### Selecting from crystals of three elements by band gap

We search among 10 crystals of three elements for one with a band gap of 1.076 eV within 0.070 eV, computing one candidate at a time with r2SCAN+D3(BJ) in VASP 6.6.1. The structures come from a prior relaxation with PBE.

The mean atomic mass is already known for every candidate. The table lists it:

| candidate | structure | mean atomic mass (u) |
|---|---|---|
| Ga3AlN4 | R-3m | 37 |
| GaIn3P4 | P-4m2 | 67 |
| GaCuO2 | P6_3/mmc | 41 |
| Ga5Sb4As | Imm2 | 91 |
| Mg3In3Ge2 | Pm | 70 |
| Ga2SiO5 | Pnnm | 31 |
| Si3Pb2C5 | Cm | 56 |
| Ba4BiP | Cmcm | 132 |
| Al2In3Sb5 | I-4m2 | 101 |
| ZnSnN2 | R3m | 53 |

Among crystals of three elements, a higher mean atomic mass has mostly gone together with a smaller band gap in earlier results, and the search makes use of this.

For Ba4BiP, the first candidate, we obtain a band gap of 0.000 eV. The result lies below the target. We move to a lower mean atomic mass and choose Al2In3Sb5 (101 u), which yields 0.525 eV. A straight line through the last two results puts the target at a mean atomic mass of about 68 u. Among the remaining candidates GaIn3P4 comes nearest (67 u), and it gives 0.999 eV. Drawing a straight line through the last two results, we expect the target at a mean atomic mass of about 61 u. The nearest candidate left is Si3Pb2C5 (56 u), which yields 1.097 eV. The value meets the target of 1.076 eV within the tolerance, so this crystal is the one we want.